On the biaxial strain in the (0001) plane required for a chosen in-plane stress in ZrSe2 (R-3m)

At which biaxial strain in the (0001) plane does the in-plane stress of ZrSe2 (R-3m) reach −0.9 GPa, within 0.2 GPa? Calculations with HSE06+D3 in VASP 6.6.1 are used to find out. The accessible settings are limited to -1.5, -0.75, +0.75 and +1.5 %.

The search begins at +0.75 %, which gives 0.9 GPa. So far the result is too high. It is known that more stretching needs more tensile stress. The search therefore moves to −0.75 %, which gives −1.0 GPa. This meets the tolerance. The search is complete.